We wanted to find the volume per atom at which As (Pm-3m) had a pressure of 3.7 GPa, give or take 0.7 GPa. For that we ran BLYP in the unnamed plane-wave code. Only the settings 19.598, 19.764, 20.489, 21.38, 22.271, 23.162 and 24.943 Å³ are admissible for the calculations.

At 22.271 Å³, the starting point, the calculation gave 0.0 GPa. Since a smaller volume means a higher pressure, and our value was too low, we went to 19.764 Å³ next. It came out at 8.6 GPa. Going by a straight line through the two latest results, the target sat at roughly 21.19 Å³. The closest setting on offer was 21.38 Å³, which came out at 2.3 GPa. Between 19.764 Å³ and 21.38 Å³ the result crossed the target, so 20.489 Å³ came next. That run gave 5.6 GPa. We ran out of settings without a match. The neighbouring settings 20.489 Å³ and 21.38 Å³ bracketed 3.7 GPa, yet both results missed the tolerance. Of the two, 21.38 Å³ came closest, at 2.3 GPa. Drawing a straight line between them put the target at roughly 21.00 Å³.